We determine the biaxial strain in its plane at which the film height of GaSe (single layer) reaches 4.79 Å within 0.01 Å, using r2SCAN calculations in VASP. Calculations are available only at the following settings: -1.2, 0, +1.2 and +2.4 %.

Starting at 0 %, the calculation returns 4.75 Å.

Too low. To determine the trend, a second run is made at −1.2 %, yielding 4.79 Å.

The target of 4.79 Å is thus reached within tolerance after two runs.